### Which of the crystals that contain tin has the mean nearest-neighbour distance we need

I looked for one of 14 crystals that contain tin with a mean nearest-neighbour distance of 2.762 Å within 0.030 Å, calculating the candidates one by one with r2SCAN+SOC in the unnamed plane-wave code.

The mean atomic mass of every candidate is already known and is listed below.

```
candidate              mean atomic mass (u)
V5Sn (Cmmm)                              62
Si2SnO6 (C222)                           30
Ba2ZrSnO6 (Fm-3m)                        58
HfSnO4 (I4_1/amd)                        60
RuSn2 (I4/mcm)                          113
Si5Sn3 (Pmm2)                            62
MgZnSn (half-Heusler)                    69
Co2Sn3Pb (Fmm2)                         114
GaSn (wurtzite)                          94
Nb3Sn (Pm-3n)                            99
InAu2SnSb (P3m1)                        150
SnSF2 (P4/mmm)                           47
ZnSnN2 (Pna2_1)                          53
SiGe5Sn6 (Cm)                            92
```

Within crystals that contain tin, earlier results point to a larger mean nearest-neighbour distance for those with a higher mean atomic mass in most cases, so I used that as a guide.

1. For GaSn, the first candidate, the mean nearest-neighbour distance came out as 2.617 Å.
2. The value falls short, which calls for a higher mean atomic mass. RuSn2, with 113 u, gave 2.790 Å.

This crystal fits the target, so no further candidates needed checking.